**Finding the thickness of a hydrogen-capped film with (110) faces that gave SiGe (zinc blende) a set ionisation energy**

Calculations with WC in PySCF 2.15.1 were used to find the thickness of a hydrogen-capped film with (110) faces that brought the ionisation energy of SiGe (zinc blende) to 4.19 eV, within 0.03 eV. Geometry: relaxed with PBEsol prior to the calculations recorded here. We could run the calculations at 3.9, 5.9, 7.9 and 9.8 Å, and at no other settings.

Run 1 was made at 3.9 Å and gave 4.73 eV. The first run had used a setting at one end of the range, and its result was too high. Only settings on one side were left, so 5.9 Å came next. It gave 4.42 eV.

Still short of the target after a step in the right direction, so the setting was moved on to 9.8 Å. Result: 4.21 eV. The result lay within the tolerance, so the search stopped there.